Our target is a mean nearest-neighbour distance of 1.7744 Å for Si3GeO8 (Immm), with a tolerance of 0.0005 Å. The quantity to vary is the pressure. Calculations are done with PBEsol in VASP. The allowed settings are 0, 2, 4, 6 and 8 GPa, and no others.

Start with a run at 0 GPa. This gives 1.7807 Å.

We have a value that is too high. It is known that pressure usually brings the atoms closer together. That points the search toward 2 GPa. With 2 GPa we obtain 1.7783 Å.

We draw a straight line through the last two results. It meets the target near 5.3 GPa. We run at 6 GPa, the closest setting, and get 1.7733 Å.

The results at 2 GPa and 6 GPa bracket the target. The next run is at 4 GPa, between the two. This gives 1.7758 Å.

Look at the neighbouring settings 4 GPa and 6 GPa. Their results bracket 1.7744 Å. Both miss the tolerance. The best available choice is 6 GPa, at 1.7733 Å. Interpolating linearly gives an estimate of about 5.1 GPa.